Setting the lattice parameter b of TaNb3N4 (C2/m) by varying the pressure

Our question concerns TaNb3N4 (C2/m): which pressure yields a lattice parameter b of 3.105 Å within 0.001 Å? We proceed by running MACE-MPA-0 calculations in MACE. Since calculations could be done at 0, 2.5, 5 and 10 GPa only, the question must be answered among these values.

Starting at 0 GPa, we find 3.111 Å.
At present the result is too high. We know that pressure usually shortens the lattice parameters, and this points towards 2.5 GPa. That setting gives 3.105 Å.
We have thus reached 3.105 Å within the tolerance, and the search finishes here.